### SnSeS (P6_3mc): reaching a target in-plane stress by varying the biaxial strain in the (0001) plane

For SnSeS (P6_3mc), the task is to find the biaxial strain in the (0001) plane at which the in-plane stress comes to 1.882 GPa, give or take 0.200 GPa. The runs were done with PBE+D3(BJ) in VASP. One thing to be aware of is that the setting cannot be varied freely. Runs are possible at -1.5, -0.75, +0.75 and +1.5 % and at no other values.

I started at −1.5 %, which gives −2.129 GPa. The current result is too low, and more stretching needs more tensile stress. Putting those two together, the next setting to try was −0.75 %. It gave −1.031 GPa. A linear estimate from the last two runs suggests +1.24 %. I ran the nearest available setting, +1.5 %, and got 1.854 GPa. This result is within the tolerance, which ends the search.

If it helps, this table lists each run from the first to the last.

```
strain (%)  in-plane stress (GPa)
−1.5                       −2.129
−0.75                      −1.031
1.5                         1.854
```